Among 12 crystals of 5 elements, one with a formation energy of 0.059 eV/atom (tolerance 0.010 eV/atom) is wanted. Candidates are calculated singly with HSE06+D3(BJ) in the unnamed plane-wave code.

Previous calculations provide the volume per atom of every candidate, as listed below.

| candidate | volume per atom (Å³) |
|---|---|
| CuH12C4I2N20 (P4nc) | 12.18 |
| Te2H3C4NO (P-1) | 13.85 |
| ZnH10C10N2F4 (P2_1/c) | 9.79 |
| H3Se2C4NO (P-1) | 13.03 |
| PH2C8SF3 (P-1) | 12.47 |
| H3C4S2NO (P-1) | 12.33 |
| H2C6S2I2O (P-1) | 16.63 |
| H2SeC6S2I2 (P-1) | 17.00 |
| CuH12C4N20Cl2 (P4nc) | 10.07 |
| PH2SeC8F3 (P-1) | 12.77 |
| CuH12C4N20F2 (P4nc) | 9.06 |
| CuH12C4Br2N20 (P4nc) | 10.73 |

Earlier results for crystals of 5 elements show that those with a larger volume per atom mostly have a higher formation energy. This guides the choice of the next candidate. We start with CuH12C4N20F2. Its formation energy comes out as -0.135 eV/atom. Since the value is too low, we choose CuH12C4I2N20, whose volume per atom is larger at 12.18 Å³. The result is -0.010 eV/atom. Joining the last two results by a straight line gives a volume per atom of about 13.90 Å³. Te2H3C4NO, with 13.85 Å³, is nearest among those left and yields 0.058 eV/atom. With this result, the sought crystal is found and the search is complete.